Finding a target mean nearest-neighbour distance among crystals that contain oxygen

There are 10 crystals that contain oxygen to choose from, and the goal is a mean nearest-neighbour distance of 2.28 Å within 0.02 Å. Candidates are calculated in turn with r2SCAN in the unnamed code. Here is the mean atomic mass for all candidates, which was known beforehand.

```
candidate            mean atomic mass (u)
Ba3HfPb2O9 (P4/mmm)                  76.6
ScBO3 (R-3c)                         20.8
MgCuO2 (P-6m2)                       30.0
LiAlO2 (P4_12_12)                    16.5
BaNaZrBiO6 (F-43m)                   55.7
ZrW3O8 (P1)                          64.2
LiWAsO6 (Imma)                       40.2
GaBiTeO2 (I4mm)                      87.7
W3TeO12 (Pmm2)                       54.4
K2TaNbO6 (Fm-3m)                     44.8
```

For crystals that contain oxygen, earlier results link a higher mean atomic mass to a larger mean nearest-neighbour distance in most cases. This is used to pick the next candidate.

1. First up is ScBO3. Its mean nearest-neighbour distance comes out at 1.53 Å.
2. That is too low, so the next pick has a higher mean atomic mass: GaBiTeO2, with 87.7 u. It gives 2.35 Å.
3. A straight line through the last two results puts the target at a mean atomic mass of about 82.0 u. Of the remaining candidates, Ba3HfPb2O9 comes closest with 76.6 u, and it gives 2.29 Å.

That matches the target within the tolerance, so the search stops with this crystal.